Our question: among 16 crystals that contain tin, which one has a minimum direct gap of 2.25 eV, to within 0.10 eV? Each candidate is calculated separately with PBEsol in GPAW.

The following table collects the formation energy of each candidate from earlier calculations.

```
candidate          structure  formation energy (eV/atom)
InCuSn2P4                I-4                     -0.1240
Ti2SnPb3O9              Cmm2                     -2.0628
HfGeSn2As4                Cm                      0.0400
HfTiSn2O6               I4mm                     -2.4084
TiSnO3      cubic perovskite                     -2.2618
GeSnO3                  Amm2                     -1.3196
TiSnPb2O6               I4mm                     -1.9045
Zn3CdSn2O8              Imm2                     -1.5228
Ca2SnO4                 Pbam                     -2.5796
BaSrTiSnO6              Pmm2                     -2.7512
Cs2GeSnI6               P4/m                     -1.0851
ZrGe2SnO6               I4mm                     -1.7945
Rb2SnCl6               Fm-3m                     -1.5721
CaTiSnPbO6             F-43m                     -2.2781
NaSn2BiO6               Cmm2                     -1.5458
SnCO4                   P2_1                     -1.2971
```

Earlier results tell us something helpful about crystals that contain tin: those with a higher formation energy mostly have a smaller minimum direct gap. We let this guide the search.

The first candidate is HfGeSn2As4, and its minimum direct gap comes out as 0.61 eV. The result is below the target. Following the rule of thumb, we move to a lower formation energy and choose SnCO4 (-1.2971 eV/atom), which gives 1.99 eV. If the formation energy and the result were linked by a straight line, the target would sit at about -1.5490 eV/atom. We choose NaSn2BiO6, whose formation energy of -1.5458 eV/atom is closest, and get 2.18 eV. We are now close enough to the target of 2.25 eV, and this crystal is the one we wanted.